The aim is to find the biaxial strain in the (001) plane at which the minimum direct gap of CuBS2 (I-42d) equals 1.67 eV to within 0.01 eV. Calculations were performed with LDA in CP2K 2026.2. Calculations are available only at -0.5, 0, +0.5 and +1 %.

The search starts at 0 %, with a result of 1.65 eV. This is below the target. A single run does not show which direction to take, so a second run was made at +1 %, giving 1.56 eV. The previous change moved the value away from the target. A run on the opposite side, at −0.5 %, gives 1.71 eV. The results at the neighbouring settings −0.5 % and 0 % enclose the target of 1.67 eV, and both miss it by more than the tolerance. The closest value, 1.65 eV, belongs to 0 %. Linear interpolation places the target near −0.17 %.